Here the pressure is varied until the lattice parameter a of GeBiSbSe4 (I-4m2) comes to 5.6638 Å, allowing 0.0100 Å either way. Each run is a PET-MAD-S 1.6 calculation in UPET 0.3.1. The set of settings is fixed at 0, 2, 4 and 8 GPa, and runs outside that set are not possible.

I started at 0 GPa, which gives 5.7842 Å.

Here it helps to recall that pressure usually shortens the lattice parameters. The value is currently too high, so the next run uses 4 GPa and gives 5.6680 Å.

That is within tolerance of the target, so the search stops here.